At which thickness of a film with (110) faces does the band gap of ZnSe (zinc blende) reach 2.89 eV, within 0.07 eV? GLLB-SC calculations in GPAW are used to find out. Before the property calculations, each structure was relaxed with PBEsol. Runs are available only at 4, 8, 12 and 15.9 Å.

At 4 Å, the starting point, the result is 4.22 eV. The starting run, at the edge of the range, returned a value above the target. This leaves settings on a single side. The run with 12 Å follows and yields 3.05 eV. Moving on in the same direction to 15.9 Å gives 2.87 eV. This meets the target of 2.89 eV within the allowed deviation. No further runs are needed.